Which of these 17 crystals that contain gallium reaches a band gap of 3.049 eV within 0.100 eV? Running them in turn with HSE06@PBE in GPAW 26.7.0. Note on geometry. Relaxed earlier with PBE+D3(BJ), a different method.

Mean atomic mass is already known for every candidate. Listed below.

| candidate | mean atomic mass (u) |
|---|---|
| Al2Ga2Se3S (P3m1) | 57.8 |
| LiGaCl4 (C2/m) | 36.4 |
| AlGaIn4Se3S3 (Cm) | 74.1 |
| Ga3Te2Se (C2/m) | 90.6 |
| Ga2In2TeS3 (Cm) | 74.1 |
| Ga4SeS3 (P-6m2) | 56.8 |
| Ga4PN3 (Imm2) | 44.0 |
| Ga8Se5S3 (Pm) | 65.6 |
| Al5Ga3Te2Se3S3 (P3m1) | 58.3 |
| GaTe (P-6m2) | 98.7 |
| Al2Ga3B3N8 (Pmm2) | 25.5 |
| AlGa4In3Te8 (P3m1) | 104.4 |
| Ga2In4Se3S3 (Cm) | 77.7 |
| ZnGa2S4 (I-4) | 47.6 |
| Ga3InSeS3 (P3m1) | 62.4 |
| Ga6In2Se5S3 (P3m1) | 71.2 |
| Al5GaTl6Se9S3 (P31m) | 93.2 |

Earlier results on crystals that contain gallium: as the mean atomic mass rises, the band gap mostly falls. A higher mean atomic mass usually means a smaller band gap. This guides which candidate to try. Started with AlGa4In3Te8. Got 0.713 eV. This is below the target, so a crystal with a lower mean atomic mass is next: Ga4SeS3, with 56.8 u. It gives 2.092 eV. Under target, so lower mean atomic mass next. Candidate Ga4PN3, mean atomic mass 44.0 u. Result: 1.046 eV. Ga4PN3 does not follow the rule. Other factors besides mean atomic mass matter. Going on. Under target, so lower mean atomic mass next. Candidate Al2Ga3B3N8, mean atomic mass 25.5 u. Result: 3.051 eV. That matches the target of 3.049 eV. This is the crystal we looked for.